Which of the 9 crystals that contain aluminium has a volume per atom of 17.459 Å³, to within 0.500 Å³? The volume per atom is calculated for one candidate at a time with rSCAN in GPAW 26.7.0. Each candidate's mean atomic mass has already been determined and is shown in the following table.

```
candidate	structure	mean atomic mass (u)
AlN	P6_3/mmc	20.5
LiAlS2	I-42d	24.5
GaAlSb2	P-4m2	85.1
AlInAsP	Pmm2	61.9
AlGa2Co2	P-3m1	56.9
GaAlN2	P-4m2	31.2
Nb6AlGa	Pm-3	81.8
ScAlN2	P-6m2	25.0
LuAl3	Cu3Au type	64.0
```

In earlier results for crystals that contain aluminium, crystals whose mean atomic mass is higher mostly have a volume per atom that is larger as well. This trend steers the search. First, GaAlSb2 is calculated, giving 29.053 Å³. Too high. The next choice is GaAlN2, whose mean atomic mass of 31.2 u is lower, and it yields 11.042 Å³. A straight line through the last two results puts the target at a mean atomic mass of about 50.4 u. Of the remaining candidates, AlGa2Co2 comes closest (56.9 u), and it gives 13.355 Å³. As the value falls short of the target, a crystal with a higher mean atomic mass is chosen next. This is Nb6AlGa, at 81.8 u, and the result is 17.195 Å³. That matches the target within the tolerance, and the search stops.